# Which share of In replaced by Ga gives AlInP2 (P3m1) the lattice parameter a I wanted

I searched for the share of In replaced by Ga at which the lattice parameter a of AlInP2 (P3m1) comes to 3.8499 Å, with a tolerance of 0.0080 Å, running PBEsol in the unnamed code. The only settings I can do runs at are 0, 33.3, 66.7 and 100 %.

I started at 66.7 % and got 3.8983 Å. This is above the target, but one run isn't enough to know where to go, so the second run was at 33.3 %, giving 3.9496 Å. The straight line through the last two results hits the target around 98 %. The closest setting is 100 %, and that gives 3.8473 Å. This one is on target: 100 % gives 3.8473 Å. In total I needed three runs.